Which of 11 crystals of space group Pm-3m reaches a shear modulus of 156.6 GPa, within 6.0 GPa? We compute candidates one by one using PET-OMat-S in UPET.

The table lists the volume per atom of every candidate, taken from earlier calculations.

```
candidate,volume per atom (Å³)
Fe8Co3Ni,13.62
NaLi3Cl4,18.80
K3SeF,27.71
YTi3N4,10.91
Ca3SiN,22.20
Mg8SiGe3,21.82
V4CN3,8.84
Ta3NbC4,11.27
As,20.38
ScHfCo2,15.58
MnCd3O4,13.18
```

Among crystals of space group Pm-3m, a larger volume per atom mostly goes with a lower shear modulus, according to earlier results. The search uses this to pick candidates.

First candidate: Mg8SiGe3. Its shear modulus comes out at 40.3 GPa. We need a higher value and turn to YTi3N4, with a smaller volume per atom of 10.91 Å³. It returns 141.2 GPa. A straight line through the last two results puts the target at a volume per atom of about 9.24 Å³. Of the candidates left, V4CN3 comes nearest (8.84 Å³) and gives 156.4 GPa. That settles it. This crystal is the one sought, found after three runs.